For GaInAs2 (P-4m2), we look for the biaxial strain in the (001) plane at which the volume per atom equals 26.393 Å³ within 0.040 Å³. Each run uses PBE in GPAW. The calculations cover only the settings -1.5, -0.75, 0, +0.75 and +1.5 %.

We begin at +0.75 % and obtain 26.834 Å³.
So far the value is too high. Given that stretching a crystal usually gives it more volume, the search turns to -0.75 %, where the calculation yields 26.420 Å³.
With this value inside the tolerance, the search stops. It takes two runs in all.